The question is: what strain along [11-20] under uniaxial stress brings the minimum direct gap of MgCdS2 (P3m1) to 2.71 eV, to within 0.01 eV? The calculations use HSE06@PBE in GPAW 26.7.0. All structures had first been relaxed with PBE. The properties were then calculated with another method. Runs can be done at 0, +1.5, +3 and +4.5 %, and at no other setting.

At +3 %, the first run gives 2.76 eV.

This is too high. One run does not show which direction to go, so a second run is made at +4.5 %. It gives 2.71 eV. The value is close enough to the target of 2.71 eV, so no further run is needed.